## Searching crystals of space group P3m1 for a target lattice thermal conductivity at 300 K

This section searches 10 crystals of space group P3m1 for one whose lattice thermal conductivity at 300 K is 43 W/(m K), within 3 W/(m K). Each candidate is calculated in turn with r2SCAN in the unnamed code.

The following table lists the candidates and their mean atomic masses, which are already known.

| candidate | mean atomic mass (u) |
|---|---|
| Cd3HgSe4 | 106.71 |
| Ga5InN6 | 45.62 |
| AlIn2As3 | 80.23 |
| ZnCdO2 | 52.45 |
| GaB2As3 | 52.68 |
| AlIn2AsP2 | 65.58 |
| Al3Ga3Sb5As | 81.15 |
| Zn3HgSeS3 | 71.49 |
| Al3Ga2InP6 | 43.42 |
| Zn4Te2SeS | 78.47 |

Since earlier results for crystals of space group P3m1 show that those with a higher mean atomic mass mostly have a lower lattice thermal conductivity at 300 K, the mean atomic mass of each candidate offered a guide to where its lattice thermal conductivity at 300 K would lie.

For the first candidate, AlIn2As3, the calculated lattice thermal conductivity at 300 K is 20 W/(m K). The result is too low. Turning to a lower mean atomic mass, the next candidate is AlIn2AsP2 (65.58 u), which gives 36 W/(m K). According to a straight line through the last two results, a mean atomic mass of about 59.17 u should meet the target. The closest of the remaining crystals is GaB2As3, with 52.68 u, which gives 66 W/(m K). For reference, the mean atomic mass sought lies in the interval from 52.68 u to 65.58 u, as follows from the results so far and the rule used to choose candidates. The untried candidates all lie outside this interval. The search therefore closes without a match, and the closest computed value is 36 W/(m K), for AlIn2AsP2.